The aim is to find, among 12 crystals that contain aluminium, a crystal with a maximum zone-centre phonon frequency without LO shift of 621 cm⁻¹, allowing 10 cm⁻¹. Calculations with PET-OMAD-S in UPET 0.3.1 are done for one candidate after another.

For every candidate, the mean atomic mass is known in advance and is given in the following table.

```
candidate    structure  mean atomic mass (u)
Al3Ga2BN6         P3m1                    26
TaAlCoRu          P4mm                    92
CaAl2Te4         P-42m                    86
Al4Sb3As         P-43m                    69
Al2CoRu         P4/mmm                    53
Al2In2SbAs3       Amm2                    79
YAlIn2N4          P2/m                    50
Sr2AlCdHg4        R-3m                   140
AlIn3Sb4         I-42m                   107
La2AlPtPb2        Imm2                   152
AlB2SbP2         I-4m2                    39
ScAl         CsCl type                    36
```

Within crystals that contain aluminium, earlier results link a higher mean atomic mass to a lower maximum zone-centre phonon frequency without LO shift in most cases, which offers a guide for the search.

The search starts with Al2CoRu, whose maximum zone-centre phonon frequency without LO shift is found to be 388 cm⁻¹.

That falls short of the target, which points to a lower mean atomic mass. The next candidate is Al3Ga2BN6 (26 u), and it yields 1119 cm⁻¹.

From a linear estimate based on the last two results, the target should lie at a mean atomic mass near 44 u. The nearest remaining candidate, AlB2SbP2 at 39 u, gives 643 cm⁻¹.

This is too high, so a crystal with a higher mean atomic mass is chosen next: YAlIn2N4, with a mean atomic mass of 50 u. It gives 627 cm⁻¹.

That crystal meets the target within the tolerance, so the search concludes here, having taken four runs.